### Selecting from crystals that contain tin by mean nearest-neighbour distance

One candidate at a time, the mean nearest-neighbour distance is calculated with PBE in VASP 6.6.1 until one of 17 crystals that contain tin gives 2.9783 Å within 0.0400 Å. Known in advance for all candidates: the mean atomic mass.

```
candidate             mean atomic mass (u)
Ti3Sn (P6_3/mmc)                        66
In2CoSn (P3m1)                         102
GeSnSb2Te3Se2 (Cm)                     108
HfTi2SnS8 (C222)                        54
MgZn3Ge2Sn2N8 (P1)                      45
Si4Ge3Sn (Pm-3m)                        56
Si3Ge4Sn (R3m)                          62
SnPbTeSe (Cm)                          133
InAg6Sn (P4/mmm)                       110
Si5Sn7 (Cm)                             81
Zn2CdSnO4 (P4mm)                        53
Ni4Si3Sn (R3)                           55
Si3Ge2SnC2 (Pm)                         47
NiRuSiSn (Pmn2_1)                       77
AlGaIn2Sn8P4 (P-6m2)                    87
Ca2Sn (antifluorite)                    66
SnO2 (R32)                              50
```

Among crystals that contain tin, those with a higher mean atomic mass have mostly had a larger mean nearest-neighbour distance in earlier results. The choice follows this trend. Starting with SnO2, the mean nearest-neighbour distance comes out as 1.9616 Å. A higher mean atomic mass should raise the result. Candidate InAg6Sn (110 u) gives 2.9962 Å. That matches the target within tolerance. The search ends with this crystal.